Using PBE in Quantum ESPRESSO, I searched for the biaxial strain in the (001) plane at which the calculated volume per atom of AlAs (zinc blende) equals 23.365 Å³ to within 0.040 Å³. Calculations can be carried out only at the following settings: -1.5, -0.75, 0, +0.75 and +1.5 %.

My first run used 0 % and gave a value of 23.562 Å³. Given that stretching a crystal usually gives it more volume, and that the value so far was too high, the appropriate next setting was −0.75 %. At this setting I found 23.373 Å³. The result agrees with the target within the tolerance, and the search was complete after two runs.